At which pressure does the density of Si3N4 (I-43d) come to 3.597 g/cm³, within 0.010 g/cm³? I tried to answer this with SevenNet-0 calculations in SevenNet. Only the following settings could be computed: 0, 4, 8, 12 and 16 GPa.

I started at 4 GPa and got 3.471 g/cm³. So far the value was too low. It is well established that pressure raises the density, so the next setting to try was 12 GPa, and it gave 3.571 g/cm³. The direction was right, the distance too short. At 16 GPa, further on, I get 3.620 g/cm³. Here the search comes up empty. The results for 12 GPa and 16 GPa, two neighbouring settings, lie on either side of the target of 3.597 g/cm³, but both fall outside the tolerance. 16 GPa is the closer, giving 3.620 g/cm³, and a straight line between the two reaches the target near 14.1 GPa.